The aim was a volume per atom of 17.99 Å³ for Nb2MnCoSb2 (R3m), within 0.01 Å³, by adjusting the strain along [11-20] under uniaxial stress. All runs were SevenNet-0 calculations in SevenNet 0.13.0. I should mention that I'm limited to -3, -1.5, 0, +1.5 and +3 %, and runs at any other setting aren't possible.

The first run, at 0 %, gave 17.90 Å³. So far the value had come out too low. As stretching a crystal usually gives it more volume, the sensible next step was +1.5 %, and that run gave 17.94 Å³. A straight line through the last two runs reaches the target at about +3.4 %. The nearest available setting is +3 %, which gave 17.99 Å³. That falls within the tolerance, so no further runs were needed.

Below is a summary of each run mentioned above, kept in the order I ran them.

| strain (%) | volume per atom (Å³) |
|---|---|
| 0 | 17.90 |
| 1.5 | 17.94 |
| 3 | 17.99 |